The question was at which biaxial strain in the (001) plane the band gap of Li2CN2 (I4/mmm) came to 4.020 eV, within 0.010 eV. This was answered by r2SCAN calculations in VASP 6.6.1. Runs were possible only at -3, -1.5, 0, +1.5 and +3 %.

A first calculation at 0 % gave 4.072 eV.

Since the value was too high and one run gave no direction, the next run was placed at +1.5 %. Result: 4.017 eV.

The result lay within the tolerance, so the search stopped there.